At what biaxial strain in the (001) plane does the mean nearest-neighbour distance of Li3V3SeS5 (Cm) come to 2.362 Å? A result within 0.001 Å is accepted, and each run is made with PET-OMAD-S in UPET 0.3.1. Only a limited set of settings is available for the calculations, namely -1.5, -0.75, 0, +0.75 and +1.5 %.

A starting value of 2.352 Å is obtained at -0.75 %. The next setting is fixed by the observation that stretching a crystal usually moves its atoms apart. As the present value is too low, the run is made at +0.75 %. It gives 2.362 Å. The result agrees with the target within the tolerance, so the search is stopped after two runs.